Finding a given elastic constant C11 among crystals of space group P-3m1

The aim is to identify, among 11 crystals of space group P-3m1, a crystal with an elastic constant C11 of 149.28 GPa within 7.00 GPa, calculating the elastic constant C11 of one candidate after another with MACE-MPA-0 in MACE. Values of the volume per atom from earlier calculations are available for all candidates and are shown below.

```
candidate	volume per atom (Å³)
LaCeCu2Sn2	24.39
EuCd2SbAs	27.84
AlPd2Si2	15.64
HfTi2C3	11.03
AlGa3Ag4O8	12.28
Li6NCl3	14.32
NaLiNi4O6	9.62
Al3Co	14.05
In2AuSb3	27.51
Na3Bi2PS6	22.71
ZnPb2S3	23.30
```

For crystals of space group P-3m1, earlier calculations indicate that where the volume per atom is larger, the elastic constant C11 is mostly lower. This trend steers the search. First to be calculated is EuCd2SbAs, which comes out at 77.56 GPa. As the result is too low, the search moves to a smaller volume per atom and takes LaCeCu2Sn2 (24.39 Å³), which comes out at 138.65 GPa. The last two results, taken on a straight line, point to a volume per atom of about 23.79 Å³, so ZnPb2S3 is chosen, whose volume per atom of 23.30 Å³ is closest among those left. It gives 56.88 GPa. For ZnPb2S3 the result departed from the target against expectation, showing that the volume per atom is only part of the picture. The search carries on from here. To bring the result up, a crystal with a smaller volume per atom is needed, and AlPd2Si2, with a volume per atom of 15.64 Å³, gives 150.73 GPa. The value is close enough to the target of 149.28 GPa, so the search ends with this crystal.